We have 13 crystals that contain nitrogen and want one whose heat capacity at 300 K is 20.70 J/(K·mol of atoms), give or take 0.40 J/(K·mol of atoms). The heat capacity at 300 K is calculated with UPET at the PET-OMAD-S level, one crystal at a time.

Earlier calculations give the volume per atom for every candidate, as shown here.

```
candidate   structure  volume per atom (Å³)
Al2InAs2N       I-4m2                  19.1
AlBPN             R3m                  11.4
TiGa3N4         Pm-3m                   9.5
InAlN2           R-3m                  10.4
Sr2CaBiN       P4/mmm                  26.0
Al3BN4          P-43m                   9.2
Al3As2N        Cmc2_1                  17.6
ScB3N4          P-43m                   7.7
InBN2           I-42d                   9.5
Sr2BrN           R-3m                  23.7
GaAl3N4            Pm                  10.7
SrCa3Br2N2         Pm                  20.8
Hf4C3N          Pm-3m                  12.0
```

A helpful pattern from earlier results on crystals that contain nitrogen is that a larger volume per atom usually comes with a higher heat capacity at 300 K. We follow it when choosing.

Our first calculation is for Sr2BrN, and it gives 24.02 J/(K·mol of atoms). Since the value is too high, we look for a smaller volume per atom. Al3As2N has 17.6 Å³, and its result is 20.43 J/(K·mol of atoms). The result is near enough to 20.70 J/(K·mol of atoms), and this crystal is the one we wanted.